From a set of 8 crystals of space group Imm2, a crystal with a maximum zone-centre phonon frequency without LO shift of 331 cm⁻¹, within 10 cm⁻¹, is to be found by successive PET-OMat-S calculations with UPET. The following table lists the candidates together with their mean nearest-neighbour distance, taken from earlier calculations.

| candidate | mean nearest-neighbour distance (Å) |
|---|---|
| Ti3MoCN | 2.044 |
| NiIrRuSi6 | 2.395 |
| Ca2MgHgPd | 2.938 |
| CrGa2B2 | 1.964 |
| La2Al2InSb | 2.886 |
| ZrHf4C2N3 | 2.273 |
| Al2InSbAs2 | 2.569 |
| V4Ni4N | 2.038 |

For crystals of space group Imm2, it is known from earlier results that the maximum zone-centre phonon frequency without LO shift is mostly lower where the mean nearest-neighbour distance is larger. This relation is applied when candidates are chosen.

1. Calculation of the first candidate, CrGa2B2, gives 943 cm⁻¹.
2. A larger mean nearest-neighbour distance is sought next because the value is too high, and La2Al2InSb, with a mean nearest-neighbour distance of 2.886 Å, gives 335 cm⁻¹.

This crystal is therefore the one sought, and the search was ended after two runs.